The aim is to find the biaxial strain in its plane that brings the maximum zone-centre phonon frequency without LO shift of GaSBr (single layer) to 345 cm⁻¹, within 1 cm⁻¹. Each run is a PBEsol calculation in VASP. For reference, the available settings are -0.5, 0, +0.5 and +1 %, and no others.

The first run, at -0.5 %, gives 352 cm⁻¹. A value above the target at the outermost setting leaves settings on one side only. The next, +0.5 %, yields 337 cm⁻¹.

A linear estimate based on the two most recent runs points to about -0.03 %. Running at the nearest setting, 0 %, gives 345 cm⁻¹. This falls within the tolerance, so the search is complete.